# Crystals that contain tellurium: picking one by its effective electron mass

Which of these 9 crystals that contain tellurium has an effective electron mass of 0.555 mₑ, within 0.020 mₑ? We find out by running PW91 in GPAW on one candidate at a time. The structures we start from come out of an earlier relaxation with PBE, not with the method used here. From earlier calculations we already have the minimum direct gap of each candidate, and we put them in a table.

```
candidate    structure  minimum direct gap (eV)
Cd2TeS              Cm                     0.41
Sb4Te3S3          C2/m                     0.33
Zn2CdHgTe4          Cm                     0.32
Li2CdSiTe4         I-4                     1.73
Mg3CdHg2Te6         Pm                     0.47
Ge2SnTe2Se        P3m1                     0.57
SnPTe3          P2_1/c                     0.60
Pb2TeS            C2/m                     1.25
Cu3TeS3Cl          R3m                     0.95
```

Earlier results for crystals that contain tellurium show that those with a larger minimum direct gap mostly have a larger effective electron mass. We use that to pick which candidate to try.

Our first calculation, for SnPTe3, gives an effective electron mass of 0.335 mₑ. Since we're below the target, we try Pb2TeS, with its larger minimum direct gap of 1.25 eV. It gives 0.387 mₑ. The result is below the target, so we go for a larger minimum direct gap. With Li2CdSiTe4, at 1.73 eV, we get 0.597 mₑ. The target is 0.555 mₑ, and the results plus the guiding rule place the wanted minimum direct gap somewhere between 1.25 eV and 1.73 eV. When we check the candidates we have not run yet, none of them has a minimum direct gap in that band. The search therefore ends here, with Li2CdSiTe4 closest at 0.597 mₑ.